Finding the thickness of a film with (11-20) faces at which KSrCO3F (P-6m2) reaches a set ionisation energy

Using r2SCAN in VASP 6.6.1, runs at several settings of thickness of a film with (11-20) faces are made until the ionisation energy of KSrCO3F (P-6m2) lies within 0.010 eV of 5.507 eV. Only the following settings are available: 5.2, 7.8, 10.5 and 13.1 Å.

The first run, at 13.1 Å, gives 5.741 eV. At the outermost setting the value was already too high. The remaining settings therefore all lie on one side, and 10.5 Å comes next, giving 5.711 eV. Since the last step helped but fell short, 5.2 Å comes next. It gives 5.504 eV. That result is close enough to the target of 5.507 eV, and the search stops after three runs.

The table below collects every run from the steps above, in the order they were carried out.

```
thickness (Å)	ionisation energy (eV)
13.1	5.741
10.5	5.711
5.2	5.504
```